Using VASP with r2SCAN, we search for the biaxial strain in the (0001) plane at which the mean nearest-neighbour distance of MgGeN2 (P3m1) equals 1.8814 Å within 0.0010 Å. Calculations can only be run at the following settings: 0, +1, +2 and +3 %.

We start at 0 %, which gives 1.8736 Å. The value so far is too low. Since stretching a crystal usually moves its atoms apart, the next setting should be +2 %, which gives 1.8884 Å. A straight line through the last two runs reaches the target at about +1.1 %. The nearest available setting is +1 %, which gives 1.8811 Å. This is within the tolerance, so the search stops here.